This section concerns the share of Al replaced by La needed for the mean nearest-neighbour distance of AlCuO2 (R-3m) to reach 1.925 Å, within a tolerance of 0.007 Å. I ran PBE+U calculations in SIESTA 5.4.2 at successive settings. Calculations can be carried out only at the following settings: 0, 33.3, 66.7 and 100 %.

My first run used 100 % and gave a value of 1.997 Å. Starting from an extreme setting gave a value that was too high. With every remaining setting on one side, 33.3 % was tried next, and the result was 1.939 Å. The last step moved in the right direction but not far enough, so I went on to 0 %, which gave 1.906 Å. No available setting reached the target. The neighbouring settings 0 % and 33.3 % gave results on either side of 1.925 Å, but neither fell within the tolerance. The closer of the two was 33.3 %, with 1.939 Å, and a linear interpolation between them places the target at about 19 %.